**Adjusting the pressure to set the lattice parameter b of CoP4 (Immm)**

Let us ask at what pressure the lattice parameter b of CoP4 (Immm) equals 4.7434 Å, allowing a tolerance of 0.0100 Å. The answer comes from calculations with PBEsol, made in VASP 6.6.1. We are restricted to the settings 0, 3, 6 and 12 GPa, since these are the only ones for which calculations can be run.

At 0 GPa, the starting point, the result is 4.8559 Å.

The value so far is too high. Since pressure usually shortens the lattice parameters, the next setting lies on the side that corrects this, and it is 3 GPa. It gives 4.7486 Å.

The result meets the target of 4.7434 Å within the tolerance, which ends the search after two runs.